Which of 12 crystals that contain tellurium has a Young's modulus of 93 GPa, give or take 3 GPa? To answer this, we calculate the Young's modulus of one candidate after another, using MACE-MPA-0+D3(BJ) in MACE 0.3.16.

Earlier calculations already give the volume per atom for each candidate, as listed in the following table.

```
candidate	structure	volume per atom (Å³)
Be4CdTe4S	Imm2	22.5
ScBiTeO2	I4mm	17.9
GePTe3	R-3	28.0
Zn4CdTeSe4	Imm2	25.0
WMoTe4	Cm	24.9
W3MoTeSe3S4	Pm	19.7
Ga2In6Te3Se5	Pm	30.5
Cd4Te2SeS	Cm	30.9
GeTeO4	Cmmm	12.0
ZnBe3Te2SeS	Cm	20.1
ZnHgTeSe	R3m	28.9
AlCd2AgTe4	I-42m	32.6
```

We can guide the search with a trend seen in earlier results for crystals that contain tellurium: where the volume per atom is larger, the Young's modulus is mostly lower.

1. We start with GeTeO4, whose Young's modulus comes out as 161 GPa.
2. The result lies above the target. Following the rule of thumb, we pick a crystal whose volume per atom is larger, namely Be4CdTe4S (22.5 Å³), and obtain 84 GPa.
3. A straight line through the last two results puts the target at a volume per atom of about 21.3 Å³. Of the candidates left, ZnBe3Te2SeS is closest, at 20.1 Å³. It gives 93 GPa.

With this result the search is over, because this crystal is the one being sought.